The pressure that gives SrGeO3 (R32) a chosen maximum zone-centre phonon frequency without LO shift

The task is to find the pressure that brings the maximum zone-centre phonon frequency without LO shift of SrGeO3 (R32) to 744.0 cm⁻¹, within 5.0 cm⁻¹. Each run uses MACE-MPA-0 in MACE. Only the settings 0, 5, 10, 15 and 20 GPa are available for this search.

At 0 GPa, the first calculation gives 714.8 cm⁻¹. The first result, from a setting at the end of the range, lies below the target. The remaining settings all lie on one side, and the search picks 5 GPa from them. This run returns 741.0 cm⁻¹. This meets the target of 744.0 cm⁻¹ within the tolerance, so no further run follows.